## Selection among crystals that contain selenium by band gap

Calculations with vdW-DF-cx in VASP 6.6.1 are used to find, among 10 crystals that contain selenium, one with a band gap of 0.24 eV within 0.03 eV. Each calculation treats a single candidate. The geometries on which these values rest were obtained by relaxation with rVV10.

The mean atomic mass of each candidate is already known and is listed in the following table.

```
candidate  structure  mean atomic mass (u)
Ge2Te5SeC       P3m1                    97
SnPbTeSe2        R3m                   122
HfSnSeS3        P3m1                    79
CdSnTeSe2        R3m                   103
H6Se4C13         P-1                    21
HfSeS             Cm                    97
ZrSnSeS3        P3m1                    64
SnPbTeSe         R3m                   133
Hf2SeS3         P3m1                    89
PtSeS             Cm                   102
```

Within crystals that contain selenium, those with a higher mean atomic mass have in earlier results mostly shown a smaller band gap. The next candidate is chosen with this in mind.

The first candidate is HfSeS, whose band gap comes out as 0.72 eV. The value lies above the target. Choosing a higher mean atomic mass, the next candidate is SnPbTeSe at 133 u, giving 0.25 eV. With this result the search among the crystals is complete, after two runs.